The question addressed is which of 9 crystals that contain magnesium has a refractive index at 193 nm of 1.525, within 0.040. The refractive index at 193 nm is calculated one candidate at a time with r2SCAN in VASP 6.6.1. Earlier calculations provide the band gap of every candidate, as shown below.

| candidate | band gap (eV) |
|---|---|
| MgSe (rock salt) | 2.4 |
| Mg2InAgS4 (I-42m) | 2.2 |
| Mg2HgAs2 (P3m1) | 0.2 |
| MgO (rock salt) | 5.7 |
| Mg4ZnHgO6 (P-3m1) | 1.5 |
| MgAs4 (P2_1/c) | 0.3 |
| Mg3ZnSe2S2 (Pm) | 2.9 |
| MgBeGe2P4 (I-4) | 1.5 |
| Mg3BN3 (P4/mmm) | 0.6 |

For crystals that contain magnesium, it is known from earlier results that a larger band gap mostly goes with a higher refractive index at 193 nm. Candidates are chosen with this in mind. A first calculation was made for Mg4ZnHgO6, giving 2.011. Since the result was too high, Mg2HgAs2 was chosen next for its smaller band gap of 0.2 eV. A value of 1.002 was obtained. A linear estimate from the last two results places the target near a band gap of 0.9 eV. The closest remaining candidate is Mg3BN3, at 0.6 eV, for which 2.312 was obtained. A straight line through the last two results puts the target at a band gap of about 0.4 eV. Of the remaining candidates, MgAs4 comes nearest (0.3 eV), and it gave 1.524. Since this crystal meets the target, it is taken as the result of the search, which required four runs.